We go through 14 crystals of three elements one at a time, computing the band gap with WC in Quantum ESPRESSO, until one lands within 0.10 eV of 3.25 eV. We take structures that were relaxed beforehand with PBEsol, not with the method of these calculations.

For guidance we list the known mean atomic mass of each candidate:

```
candidate  structure  mean atomic mass (u)
ZrHf5N6         C2/m                  89.0
NiSb2O6        P-31m                  44.2
LiMg3Au2       P-3m1                  79.0
Zr2CN         P4/mmm                  52.1
NaNbO3          Amm2                  32.8
InBi2N3         Immm                  95.8
ZrTiGe2         Pmmn                  71.1
ScNbO4          Cmmm                  33.6
NaNbO3          P4mm                  32.8
Zn2TeSe       Pmn2_1                  84.3
GaAl3N4         P3m1                  25.8
ScHfB4          Immm                  44.4
NbAlO4          P2_1                  30.6
CaZn2As2       P-3m1                  64.1
```

Among crystals of three elements, a higher mean atomic mass mostly goes with a smaller band gap, according to earlier results. The search uses this to pick candidates. Zn2TeSe goes first, with a band gap of 0.78 eV. We need a higher value and turn to NbAlO4, with a lower mean atomic mass of 30.6 u. It returns 2.56 eV. That is too low, so we move to a crystal with a lower mean atomic mass: GaAl3N4, at 25.8 u. It gives 3.24 eV. That settles it. This crystal is the one sought, found after three runs.